For RbBr (CsCl type), we search for the strain along [110] under uniaxial stress at which the volume per atom equals 34.95 Å³ within 0.02 Å³. All runs use SevenNet-l3i5+D3(BJ) in SevenNet. Runs are possible at 0, +0.75, +1.5 and +2.25 %, and at no other setting.

The first run, at 0 %, gives 34.83 Å³. We know that stretching a crystal usually gives it more volume. With the current value too low, this points to +0.75 %, which yields 34.94 Å³. With this run the target 34.95 Å³ is met within the tolerance. The search is complete after two runs.